Using MACE-MPA-0 in MACE, we searched for the thickness of a film with (001) faces giving a mean nearest-neighbour distance of 3.2259 Å for LaSb (rock salt), to within 0.0002 Å. Only the settings 9.7, 12.9, 16.1 and 19.4 Å were accessible to the calculations.

Starting at 12.9 Å, we obtained 3.2265 Å.

As the value was too high and the direction unclear, we made a second run at 9.7 Å. The result was 3.2259 Å. It was within the tolerance, so the search stopped there.